**Point defects in crystals that contain silver: identification of a crystal with a specified defect formation energy**

Target: a defect formation energy of 0.43 eV within 0.07 eV, among 12 point defects in crystals that contain silver. Each candidate was calculated individually with PET-MAD-S 1.6 using UPET 0.3.1. For each candidate, the maximum shift of a host atom is available from earlier calculations and is given in the following table.

<table>
<tr><th>candidate</th><th>crystal structure</th><th>defect</th><th>max. shift of a host atom (Å)</th></tr>
<tr><td>Al3Cu3AgPt5</td><td>P2/m</td><td>Cu-on-Al antisite (next to 4 Cu and 8 Pt), cell of 24 atoms</td><td>0.12</td></tr>
<tr><td>ZnAg6Sn</td><td>Pmm2</td><td>Sn-on-Zn antisite, cell of 32 atoms</td><td>0.07</td></tr>
<tr><td>In2Ag9Au</td><td>P4/mmm</td><td>In vacancy, cell of 23 atoms</td><td>0.07</td></tr>
<tr><td>Al6Ag</td><td>C2/m</td><td>Ag-on-Al antisite (next to 2 Ag and 10 Al), cell of 28 atoms</td><td>0.04</td></tr>
<tr><td>AlCu3Ag3Sn</td><td>Pm</td><td>Sn vacancy, cell of 31 atoms</td><td>0.41</td></tr>
<tr><td>Al4Ag3</td><td>I4/mmm</td><td>Al vacancy (next to 4 Ag and 8 Al), cell of 34 atoms</td><td>0.06</td></tr>
<tr><td>Al5Cu4Ag</td><td>C2/m</td><td>Cu vacancy (11-fold site), cell of 29 atoms</td><td>0.26</td></tr>
<tr><td>Ag3Au3Sn2</td><td>P-6m2</td><td>Au vacancy, cell of 23 atoms</td><td>0.19</td></tr>
<tr><td>Mg2ZnAg</td><td>Heusler</td><td>Zn-on-Mg antisite, cell of 32 atoms</td><td>0.08</td></tr>
<tr><td>AgMo3</td><td>P2/m</td><td>N interstitial, cell of 25 atoms</td><td>0.20</td></tr>
<tr><td>GaCd2AgSe4</td><td>Pmn2_1</td><td>Se vacancy (site 2 of 3), cell of 31 atoms</td><td>1.19</td></tr>
<tr><td>ZrAg</td><td>R-3m</td><td>Ag-on-Zr antisite, cell of 32 atoms</td><td>0.04</td></tr>
</table>

Earlier results for point defects in crystals that contain silver show that those with a larger maximum shift of a host atom mostly have a higher defect formation energy. This trend guided the choice of candidates.

The search starts with the Ag-on-Zr antisite in ZrAg, which gives −0.71 eV.

Too low. Moving to a larger maximum shift of a host atom, the next candidate is the Sn vacancy in AlCu3Ag3Sn (0.41 Å), which yields 1.12 eV.

A straight line through the last two results puts the target at a maximum shift of a host atom of about 0.27 Å. Of the remaining candidates, the Cu vacancy in Al5Cu4Ag (0.26 Å) comes nearest and gives 1.06 eV.

The value lies above the target. The Sn-on-Zn antisite in ZnAg6Sn, whose maximum shift of a host atom is smaller at 0.07 Å, was calculated next and gives 0.16 eV.

Connecting the last two results by a straight line gives a maximum shift of a host atom of about 0.13 Å for the target. The next candidate, the Cu-on-Al antisite in Al3Cu3AgPt5 (0.12 Å), gives 1.71 eV.

This is above the target, so a crystal with a smaller maximum shift of a host atom was chosen next: the Zn-on-Mg antisite in Mg2ZnAg, whose maximum shift of a host atom is 0.08 Å. It gives 0.40 eV.

This crystal meets the criterion, and the search stops here.